**Adjusting biaxial strain in the (0001) plane to reach a set band gap in AlBN2 (P3m1)**

The question was which biaxial strain in the (0001) plane gave AlBN2 (P3m1) a band gap of 3.769 eV, within 0.020 eV. It was answered with calculations using PBEsol in Quantum ESPRESSO. Runs were possible only at the following settings: -2.4, -1.6, -0.8 and 0 %.

At 0 %, the first run gave 4.024 eV.

A value that was too high came from the first run, which had used the setting at the end of the range. The search therefore continued with −1.6 % on the only side left, and this run gave 3.764 eV.

With the result within the tolerance around the target of 3.769 eV, the search was complete after two runs.

By interpolation, 3.769 eV exactly would lie at about −1.569 %.